Finding the biaxial strain in the (001) plane that gives YScTa2O8 (P2) a chosen mean nearest-neighbour distance

Here we search for the biaxial strain in the (001) plane that brings the mean nearest-neighbour distance of YScTa2O8 (P2) to 1.9585 Å, to within 0.0005 Å. Each trial is a calculation with PBEsol in Quantum ESPRESSO. Only -1.6, -0.8, 0, +0.8 and +1.6 % are available as settings for the runs, and any answer must be chosen from among them.

The first run is made at 0 % and gives a value of 1.9642 Å. Because the current value is too high, we need to push it the other way. Here a basic physical fact helps: stretching a crystal usually moves its atoms apart. Following it, we choose -0.8 % and obtain 1.9614 Å. If we draw a straight line through the two most recent results, it meets the target near -1.63 %. We therefore run at -1.6 %, the closest available setting, and get 1.9584 Å. This is close enough to 1.9585 Å to count as a match, so no further runs are needed. In total we made three runs.